The task is to find a crystal with a minimum direct gap of 2.494 eV, within 0.200 eV, among 9 crystals of three elements. Calculations run one by one with WC in GPAW. The crystal structures were relaxed beforehand with PBE. Candidates and their known mean atomic mass:

| candidate | mean atomic mass (u) |
|---|---|
| LaCuO2 (R-3m) | 58.6 |
| TiSiO4 (Pmc2_1) | 23.3 |
| SrSc2Si2 (P4mm) | 46.7 |
| GaIn3O6 (Cm) | 51.0 |
| AlGa3O6 (Cm) | 33.2 |
| ZrSiC2 (P6_3mc) | 35.8 |
| Y2Si2O7 (C2/m) | 31.5 |
| Li2HfF6 (P-31m) | 34.0 |
| LuSbO4 (P2_12_12) | 60.1 |

Among crystals of three elements, a higher mean atomic mass mostly goes with a smaller minimum direct gap. This is known from earlier results. The search uses it to pick candidates.

The search starts with Y2Si2O7, which gives 4.766 eV. Too high. So the next pick has a higher mean atomic mass. SrSc2Si2, with 46.7 u, gives 0.621 eV. Linear estimate from the last two results: mean atomic mass of about 39.8 u. Nearest remaining candidate: ZrSiC2, 35.8 u. Result: 0.641 eV. The value is too low, so the search moves to a lower mean atomic mass. AlGa3O6 has 33.2 u, and its result is 2.410 eV. This crystal fits. The search is complete after four runs.